Searching among crystals of space group R3 for a chosen shear modulus

Our question is which of 12 crystals of space group R3 has a shear modulus of 63.3 GPa, allowing a tolerance of 3.0 GPa. We calculate the shear modulus with MACE-MPA-0 in MACE, one candidate after another. For each candidate we also know the volume per atom from previous calculations. These values are collected in the following table.

\begin{tabular}{lr}
\hline
candidate & volume per atom (Å³) \\
\hline
ZrSi5Ge2C4 & 14.0 \\
InSnPS6 & 21.3 \\
MnSnS3 & 22.0 \\
ZnSnBi2O6 & 14.0 \\
YAl4In3O12 & 11.1 \\
NaTa2AgO6 & 12.4 \\
LaSc2GaO6 & 12.3 \\
MgTeO & 17.8 \\
LuScAlInO6 & 11.7 \\
SnSbPS6 & 22.2 \\
Al2SiSnO6 & 10.2 \\
Co3PdSi4 & 11.5 \\
\hline
\end{tabular}

Earlier work on crystals of space group R3 shows a trend that helps here, since a larger volume per atom tends to come with a lower shear modulus. Following this trend, we can pick the next candidate more sensibly.

1. To get started, we calculate MgTeO and obtain 10.8 GPa.
2. This is too low, so we next try a crystal with a smaller volume per atom: Al2SiSnO6, whose volume per atom is 10.2 Å³. It gives 61.3 GPa.

This crystal therefore meets the target of 63.3 GPa within the tolerance, and the search stops after two runs.